The question here is at which pressure the density of Hf3TiO8 (P-4m2) reaches 9.32 g/cm³, within 0.04 g/cm³. We answer it with PBE calculations in Quantum ESPRESSO. Runs can only be done at the following settings: 0, 4, 8, 12 and 16 GPa.

At 0 GPa, the first calculation gives 8.91 g/cm³. Given that pressure raises the density, and with the last value too low, the search moves on to 4 GPa. That run gives 9.12 g/cm³. Drawing a straight line through the last two results puts the target near 7.8 GPa. We run the closest setting, 8 GPa, and get 9.30 g/cm³. This falls inside the tolerance, so the search is finished.

The table below collects every run from this page, in the order they were made.

```
pressure (GPa)  density (g/cm³)
0                          8.91
4                          9.12
8                          9.30
```